Using r2SCAN+rVV10 in VASP, we calculate the band gap of 11 crystals that contain bismuth one at a time until one reaches 1.85 eV, within 0.06 eV. The crystal structures had been relaxed beforehand with a different method, rev-vdW-DF2.

Each candidate's mean atomic mass is known already. These values are listed below.

```
candidate   structure  mean atomic mass (u)
GaGe2BiTe5       P3m1                118.00
WBiF            P-6m2                137.27
AlBiSb2Te5       P3m1                124.16
Pb2Bi2Se5       P-3m1                136.36
NbPb2BiO6        Pmm2                 81.23
GeBi3SbS7        P3m1                 87.15
PbBi2Se4         R-3m                134.43
Ca2Bi2Se5       P-3m1                 99.22
SnBiSbS4          R3m                 82.53
SnBi4Te7        P-3m1                153.99
TaSn2BiO6        Pmm2                 72.33
```

Earlier results for crystals that contain bismuth show that those with a higher mean atomic mass mostly have a smaller band gap, and we use this to guide the choice of the next candidate. We start with Pb2Bi2Se5 and obtain a band gap of 0.63 eV. As this falls short, the next choice is SnBiSbS4, whose mean atomic mass of 82.53 u is lower, and its result is 0.60 eV. The result for SnBiSbS4 does not follow the expected trend and lies further from the target. So the mean atomic mass is not all that counts, and the search goes on. Since the result is below the target, we turn to a crystal with a lower mean atomic mass, namely TaSn2BiO6 (72.33 u). It gives 1.88 eV. This is the crystal we were looking for, so the search ends here after three runs.